The aim is to find, among 11 crystals that contain aluminium, one with a minimum direct gap of 1.92 eV, within 0.10 eV. Candidates are calculated one after the other with HSE06@PBE in GPAW 26.7.0. Before these calculations, all structures had been relaxed with r2SCAN.

The following table gives the mean atomic mass of each candidate, known before the search.

```
candidate   structure  mean atomic mass (u)
AlGaIn6Te8       Amm2                 112.9
Al2Ga3InP6         Cm                  47.0
AlGa3P2N2          Cm                  40.8
YAlAs2           P3m1                  66.4
AlPb2BiO6       Fm-3m                  74.6
Al3BAs2P2          Pm                  37.9
Al2GaAs2P        Imm2                  50.8
Zr2Al2O7         C2/m                  31.7
Al5GaN6        P4/mmm                  24.1
AlGa2N3         I-4m2                  34.7
Al3GaAs2P2         Pm                  45.3
```

The choice of the next candidate follows a trend from earlier results for crystals that contain aluminium: where the mean atomic mass is higher, the minimum direct gap is mostly smaller. First, AlGa2N3 is calculated. Result: 3.77 eV. Since the value is above the target, the search moves to a higher mean atomic mass. YAlAs2, at 66.4 u, yields 1.92 eV. With this result inside the tolerance, the crystal is identified and the search is complete after two runs.